This record addresses the following question: at which thickness of a film with (110) faces does the work function of NiSi2 (fluorite) reach 4.75 eV, within 0.02 eV? The answer is determined by calculations with PBE in VASP. Results exist for the settings 5.8, 9.6, 13.5 and 17.3 Å only. Intermediate settings were not computed.

The search begins at 13.5 Å, where the result is 4.68 eV. This is below the target. Since one run does not show which direction to take, a second run is made at 17.3 Å, giving 4.65 eV. The last step moved away from the target, so the next run is made on the other side, at 5.8 Å. It gives 4.97 eV. Between 5.8 Å and 13.5 Å the result passes the target. The intermediate setting 9.6 Å is therefore tried, giving 4.76 eV. The search therefore ends, having required four runs in total.

A complete list of the runs described above follows, arranged in the order of execution.

| thickness (Å) | work function (eV) |
|---|---|
| 13.5 | 4.68 |
| 17.3 | 4.65 |
| 5.8 | 4.97 |
| 9.6 | 4.76 |